This part of the data set records a search for the strain along [0001] under uniaxial stress that brings the minimum direct gap of ScAl2InN4 (P3m1) to 1.900 eV, to within 0.009 eV, using calculations with PBEsol in SIESTA. The settings available for runs are -3, -2, -1 and 0 %, and each run uses exactly one of them.

The first run, at 0 %, gives 1.772 eV. The search began at one end of the settings, where the result turned out too low. Only one direction was left open after that, and the following run, at −1 %, gave 1.837 eV. A linear estimate from the last two runs places the target near −2.0 %, so the next run is made at the nearest available setting, −2 %. It yields 1.897 eV. That result lies close enough to the target of 1.900 eV, and no further runs were needed.